The task here is to find the thickness of a film with (001) faces that brings the work function of TaC (rock salt) to 4.052 eV, with a tolerance of 0.020 eV. The answer comes from calculations with LDA using GPAW 26.7.0. These calculations start from structures that had been relaxed with r2SCAN, not with the method used for the values themselves. Calculations are available only at the following settings: 4.4, 6.7, 8.9 and 11.1 Å.

The search begins at 4.4 Å, where the result is 3.746 eV. Since the first run already sat at one end of the range of settings and its value was too low, the remaining candidates all lie on one side of it. Of these, 8.9 Å comes next, and it gives 3.948 eV. The direction was right, but the step was too small. A run further on, at 11.1 Å, gives 4.063 eV. So the answer is 11.1 Å, where the value is 4.063 eV. The search needed three runs.

The table below lists all of these runs in the order in which they were made.

```
thickness (Å)  work function (eV)
4.4                         3.746
8.9                         3.948
11.1                        4.063
```